The goal is a minimum direct gap of 1.235 eV for MgCd2O3 (P3m1), give or take 0.030 eV. The question is what thickness of a film with (11-20) faces gets there. We use PBE calculations in VASP 6.6.1 to find out. Runs were possible at a fixed set of settings only. These were 3.5, 5.2, 7 and 8.7 Å.

The first run is at 3.5 Å. It gives 1.792 eV. The first run sat at one end of the range of settings, and its value was too high. That leaves only settings on one side. The next run uses 7 Å. It gives 1.164 eV. Somewhere between 3.5 Å and 7 Å is the right setting. We test 5.2 Å and get 1.246 eV. That is within the tolerance, and the search ends.

The following table gathers the runs described above, in the order they were done.

| thickness (Å) | minimum direct gap (eV) |
|---|---|
| 3.5 | 1.792 |
| 7 | 1.164 |
| 5.2 | 1.246 |